This section looks at the band gap of HfSe2 (R-3m). We look for the biaxial strain in the (0001) plane where it equals 6.869 eV, within 0.050 eV. All runs use Hartree-Fock in VASP. Before these calculations, the structures had been relaxed with a different method, HSE06+D3. The runs are limited to -3, -1.5, 0, +1.5 and +3 %.

The first run is at +1.5 %. It gives 6.970 eV.

This is above the target. We cannot yet tell which way to move. A second run at -1.5 % gives 6.440 eV.

The target falls between the runs at -1.5 % and +1.5 %. The next run is at 0 %, in between. It gives 6.738 eV.

Between 0 % and +1.5 % there is no other setting. The target of 6.869 eV lies between their results, but neither is within the tolerance. The closest is +1.5 %, with 6.970 eV. A linear estimate gives about +0.8 %.